Exercise: which of 14 crystals of the Cu3Au type that contain ruthenium has a shear modulus of 175 GPa, within 7 GPa? The shear modulus is calculated with PBEsol in VASP 6.6.1, one candidate at a time.

Each candidate's formation energy is known from earlier calculations and is shown in the table.

```
candidate  formation energy (eV/atom)
Pd3Ru                          0.2035
Ru3Sb                          0.2927
RhRu3                          0.0780
PdRu3                          0.2298
VRu3                          −0.0730
Rh3Ru                          0.0354
PtRu3                          0.0557
GaRu3                          0.1646
NiRu3                          0.1917
Cu3Ru                          0.3045
IrRu3                          0.0219
Pt3Ru                          0.0619
CuRu3                          0.3919
FeRu3                          0.1346
```

To choose, we look at earlier results for crystals of the Cu3Au type that contain ruthenium. There, a lower shear modulus mostly goes with a higher formation energy.

The first candidate is Rh3Ru. Its shear modulus comes out as 190 GPa.

Too high. We move to a higher formation energy and choose RhRu3 (0.0780 eV/atom). This gives 220 GPa.

For RhRu3 the value moved the wrong way. The rule of thumb fails here. The formation energy alone does not decide the result. We continue. We are too high. A crystal with a higher formation energy should help. GaRu3 has 0.1646 eV/atom and gives 55 GPa.

The last two results define a straight line. On it, the target falls at a formation energy of about 0.1016 eV/atom. FeRu3 comes closest, with 0.1346 eV/atom, and gives 181 GPa.

The search ends here, since this crystal is the one we looked for.